Which of 12 crystals that contain gallium has a band gap of 1.7 eV, within 0.1 eV? The band gap is calculated with LDA in CP2K 2026.2, one candidate at a time. The crystal structures were relaxed beforehand with r2SCAN.

The candidates are listed below together with their known mean atomic mass.

| candidate | mean atomic mass (u) |
|---|---|
| GaAs (NiAs type) | 72.3 |
| MgSc2Ga2 (P4/mbm) | 50.7 |
| Ga6As3P2N (P3m1) | 59.9 |
| GaIn3P4 (P-43m) | 67.3 |
| Al2Ga2As3P (P-4m2) | 56.1 |
| YAl2GaN4 (C2/m) | 33.6 |
| YSc2GaN4 (Cmmm) | 38.1 |
| Al5Ga3N8 (P1) | 28.5 |
| GaAl3N4 (Cc) | 25.8 |
| ScGa2InN4 (Cmmm) | 44.4 |
| GaAlN2 (R3m) | 31.2 |
| Ga3Fe (P4_2/mnm) | 66.3 |

Among crystals that contain gallium, those with a higher mean atomic mass have mostly been found to have a smaller band gap. The choice is guided accordingly.

The first crystal calculated is Ga6As3P2N, with a band gap of 0.0 eV.

Since the result is too low, a lower mean atomic mass is required. The candidate YSc2GaN4 (38.1 u) gives 0.4 eV.

Too low a value calls for a lower mean atomic mass, and GaAl3N4, with 25.8 u, is calculated next, yielding 3.2 eV.

A straight line through the last two results puts the target at a mean atomic mass of about 32.4 u. Of the candidates left, GaAlN2 comes nearest, at 31.2 u. It gives 2.8 eV.

The value exceeds the target. Next, YAl2GaN4 is chosen for its higher mean atomic mass (33.6 u), and 1.7 eV is obtained.

This crystal is accordingly taken as the one that was looked for, and no further crystals are examined.